## The biaxial strain in its plane at which Pt3TeSe3S2 (single layer) reaches a target mean nearest-neighbour distance

At which biaxial strain in its plane does the mean nearest-neighbour distance of Pt3TeSe3S2 (single layer) reach 2.4845 Å, within 0.0010 Å? This is answered by calculations with MACE-MPA-0 in MACE. Calculations are available only at the following settings: -2, -1, 0, +1 and +2 %.

A first calculation at 0 % returns 2.4785 Å. Because stretching a crystal usually moves its atoms apart, a result that is too low tells us which side to search next. The protocol takes +1 % and obtains 2.4851 Å. That is within the tolerance, and no further run is needed. Between the runs, an interpolation places the exact value of 2.4845 Å near +0.91 %.